At which pressure does the transverse speed of sound of AlRu (CsCl type) come to 3.547 km/s, within 0.010 km/s? This was answered with PET-OMAD-S calculations in UPET. Runs were possible only at 0, 3, 6 and 12 GPa.

At 0 GPa, the first run gave 3.499 km/s. Since the opening run sat at the edge of the available settings and came out too low, only one direction was left to search. 6 GPa followed and returned 3.607 km/s. A straight line through the last two runs reached the target at about 2.7 GPa. The nearest available setting, 3 GPa, gave 3.553 km/s. This was close enough to 3.547 km/s to end the search. In total it took three runs.